## The thickness of a film with (100) faces at which NaNO2 (Imm2) reaches a target electron affinity

We look for the thickness of a film with (100) faces that brings the electron affinity of NaNO2 (Imm2) to 3.035 eV within 0.010 eV, using PBEsol in GPAW 26.7.0. Runs are possible at 3.5, 5.3, 7.1 and 8.9 Å, and at no other setting.

The first run, at 7.1 Å, gives 3.135 eV. Since the value is too high and the direction unknown, we add a run at 3.5 Å. It returns 2.908 eV. Between 3.5 Å and 7.1 Å the value crosses the target, so we pick 5.3 Å. The result is 3.032 eV. The result meets the target 3.035 eV within the tolerance, and we stop here after three runs.